The task is to find the thickness of a film with (11-20) faces at which Ga2SbAs (P3m1) has an ionisation energy of 4.792 eV, to within 0.020 eV. I use PBE in VASP 6.6.1 for the runs. Calculations can be run at 4.2, 6.3, 8.4 and 10.6 Å, but not at values in between or beyond these.

The run at 6.3 Å comes first and gives 5.000 eV. The value is above the target. With a single run I cannot tell which direction lowers it, so I try 8.4 Å next and get 4.926 eV. The change helped but not enough. Going on to 10.6 Å, I get 4.783 eV. That is within the tolerance, so the search stops here.